The aim is to find the pressure at which the mean nearest-neighbour distance of TaCr2 (P6_3/mmc) reaches 2.5193 Å, within 0.0020 Å. This is determined by calculations with SevenNet-l3i5 in SevenNet 0.13.0. The set of admissible settings is restricted to 0, 5, 10, 15 and 20 GPa.

A first calculation is carried out at 0 GPa. It gives 2.5674 Å. With the value too high, the relation that pressure usually brings the atoms closer together determines the side on which to continue. The run at 10 GPa returns 2.5367 Å. From the last two points, a linear estimate puts the target at roughly 15.7 GPa. Using 15 GPa, the nearest available setting, the calculation gives 2.5241 Å. The change was in the correct direction but insufficient. Continuing to 20 GPa gives 2.5126 Å. For the neighbouring settings 15 GPa and 20 GPa, the calculated values enclose the target of 2.5193 Å. Neither is within the tolerance, so the search closes without a result. The closest value, 2.5241 Å, belongs to 15 GPa, and a linear estimate places the target near 17.1 GPa.